**Locating the biaxial strain in the (001) plane at which SrTiO3 (I4/mcm) reaches a set maximum zone-centre phonon frequency without LO shift**

We search for the biaxial strain in the (001) plane that brings the maximum zone-centre phonon frequency without LO shift of SrTiO3 (I4/mcm) to 801.5 cm⁻¹, allowing 2.0 cm⁻¹, using PBE in VASP. The available runs cover -3.6, -2.4, -1.2 and 0 % and no other settings.

We start at 0 % and obtain 789.7 cm⁻¹.

Run one was made at the edge of the available settings. Its value was too low, which leaves settings on one side only. Setting −1.2 % comes next and gives 801.6 cm⁻¹. With this, the target is met and the search is complete.